### Finding the strain along [010] under uniaxial stress at which Al2Ga2AsP3 (Amm2) reaches a target volume per atom

For Al2Ga2AsP3 (Amm2), which strain along [010] under uniaxial stress brings the volume per atom to 21.06 Å³, within 0.02 Å³? We calculate it with PBEsol+D3, using GPAW. Only -2.4, -1.2, 0, +1.2 and +2.4 % are possible settings for a run here.

At 0 % the result is 20.83 Å³.

The value so far is too low. Since stretching a crystal usually gives it more volume, the next setting to try is +1.2 %, and it gives 20.95 Å³.

Drawing a line through the last two points puts the target near +2.3 %. We take +2.4 %, the closest option, and get 21.06 Å³.

This is close enough to 21.06 Å³, within the tolerance. The search ends after three runs.